Determination of the biaxial strain in the (0001) plane required for a target volume per atom in Ru4Ge3Sn (R3)

The biaxial strain in the (0001) plane at which the volume per atom of Ru4Ge3Sn (R3) reaches 15.69 Å³, within 0.03 Å³, was determined from MACE-MPA-0 calculations performed with MACE 0.3.16. The available settings are restricted to 0, +0.8, +1.6 and +2.4 %.

The first calculation, performed at 0 %, yielded 15.36 Å³. The value obtained so far was too low. Since stretching a crystal usually gives it more volume, the search moved to +0.8 %, which gave 15.52 Å³. Linear estimation from the last two runs gives approximately +1.65 %. The calculation was therefore performed at +1.6 %, the nearest setting available, and gave 15.69 Å³. Agreement within the tolerance was thereby reached after three runs, and the search was ended.